Which pressure brings the mean nearest-neighbour distance of TiPbSO2 (P4mm) to 2.122 Å, give or take 0.002 Å? The answer comes from PBE calculations in VASP 6.6.1. The data set covers 0, 5, 10 and 20 GPa and no intermediate settings.

The first run, at 10 GPa, gives 2.129 Å. The value so far is too high. Since pressure usually brings the atoms closer together, the next run uses 20 GPa, which gives 2.123 Å. Since this lies within the tolerance of the target, no further runs are needed.